Among 11 crystals of space group R3m, we looked for one with a band gap of 1.595 eV, within 0.200 eV. The band gap was calculated with LAK in VASP 6.6.1, candidate by candidate. A prior relaxation with PBE supplied the crystal structures.

For each candidate, the mean atomic mass was known in advance. The table gives it.

```
candidate     mean atomic mass (u)
Mg4CdSe5                     60.45
Cd2TeSe                     107.85
RbClO3                       33.78
SnPbBiSb                    164.16
ZrSi3O8                      25.29
GaInSb2                     107.02
ZrSnPb2O6                    72.03
Cs2GaTlCl3F3                 70.33
SiC3                         16.03
Ga2SbAs                      84.03
Ga2Sb3AsP4                   70.35
```

Among crystals of space group R3m, a higher mean atomic mass had mostly gone with a smaller band gap in earlier results. We used this to choose.

1. ZrSi3O8 was calculated first. The band gap was 4.549 eV.
2. That was too high. So a crystal with a higher mean atomic mass came next: Ga2SbAs, with 84.03 u. It gave 0.000 eV.
3. We drew a straight line through the last two results. It reached the target at a mean atomic mass of about 63.43 u. The closest remaining candidate was Mg4CdSe5 (60.45 u). It gave 2.525 eV.
4. A linear estimate placed the target at a mean atomic mass of about 69.13 u. Among the remaining crystals, Cs2GaTlCl3F3 was closest at 70.33 u. It came out at 1.601 eV.

This crystal met the target of 1.595 eV. The search ended.